Reaching a target band gap in CdTe (zinc blende) through the biaxial strain in the (001) plane

To find the biaxial strain in the (001) plane at which CdTe (zinc blende) has a band gap of 0.505 eV (within 0.010 eV), I ran PBEsol calculations in VASP 6.6.1. Calculations can only be done at 0, +1, +2 and +3 %.

The first run, at +3 %, gives 0.448 eV.

The opening run was at the limit of the settings and gave too low a value. All other settings are therefore on the same side, and +2 % came next. It returned 0.511 eV.

That result is within the tolerance of the target, which ends the search.